### Setting thickness of a film with (001) faces so that BaS (rock salt) has the wanted electron affinity

This search concerns BaS (rock salt): which thickness of a film with (001) faces gives an electron affinity of 1.838 eV, within 0.006 eV? Each run is an HSE06@PBE calculation in GPAW 26.7.0. These calculations start from structures that had already been relaxed with PBE. We can only run the calculations at 9.6, 12.9, 16.1 and 19.3 Å.

The search opens with a run at 9.6 Å, which gives 1.793 eV. The value from the first run, made at the extreme setting, is too low. With only one direction left, we take 16.1 Å next. The result is 1.895 eV.

With 9.6 Å and 16.1 Å on either side of the target, we try 12.9 Å in between and get 1.838 eV. This meets the target of 1.838 eV within the tolerance. The search is complete.